Electron affinity across single layers: progress toward a match

We have been working through 12 single layers to find one with an electron affinity of 2.567 eV, within 0.090 eV, by calculating the electron affinity of each candidate in turn with vdW-DF-cx in VASP. The structures used here were relaxed beforehand with PBE+D3(BJ). For each of the candidates, the band gap is available from previous calculations, as shown below.

| candidate | band gap (eV) |
|---|---|
| In2S3 | 1.03 |
| In2Cd2O5 | 0.90 |
| HfTiN2Cl2 | 1.11 |
| WMoSe4 | 1.52 |
| MoTe4Br | 1.02 |
| Bi2Te3 | 1.04 |
| ZrHf2S6 | 1.12 |
| WSe2 | 1.64 |
| ZrHf2Se6 | 0.43 |
| SnO | 2.97 |
| Cu2WS4 | 1.61 |
| GaS | 2.55 |

Among single layers, a larger band gap has generally gone together with a smaller electron affinity in earlier results, so the search was steered accordingly.

For In2S3, the first candidate, the electron affinity turned out to be 5.907 eV.

Since the value lay above the target, the next candidate was SnO, which has a larger band gap of 2.97 eV, and its calculation returned 2.525 eV.

The search therefore stopped with this crystal as the one being looked for.